Which of 13 crystals that contain oxygen has a density of 6.450 g/cm³, within 0.200 g/cm³? We calculate the density for one candidate at a time. Each run uses PBEsol in VASP. For all candidates, the mean atomic mass is known in advance. It is listed below.

| candidate | structure | mean atomic mass (u) |
|---|---|---|
| Ca6HfO8 | Fm-3m | 36.46 |
| LuVO4 | I4_1/amd | 48.32 |
| GaPO4 | P3_121 | 27.45 |
| WPbO4 | Pnna | 75.84 |
| ZrTi2O6 | C2 | 31.44 |
| ZrSnO4 | Pmmm | 45.66 |
| La2Zr2O7 | Fd-3m | 52.02 |
| Hf3SiO8 | C2/m | 57.63 |
| LiInMoO4 | Cm | 40.24 |
| ZrMnO3 | R3c | 38.83 |
| TiSi2O6 | I4/mmm | 22.23 |
| Li4NbO4 | I4/m | 20.52 |
| ZnSnO2 | Pmmn | 54.02 |

Earlier results for crystals that contain oxygen show a trend. Those with a higher mean atomic mass mostly have a higher density. We use this to choose the next candidate. The first calculation is for LiInMoO4. It gives 3.733 g/cm³. We are below the target. Next is Hf3SiO8, with a higher mean atomic mass of 57.63 u. Its result is 8.606 g/cm³. A linear estimate from the last two results points to a mean atomic mass near 49.94 u. The closest remaining candidate is LuVO4 (48.32 u). The result is 6.446 g/cm³. The result is close enough to the target. This crystal is the answer.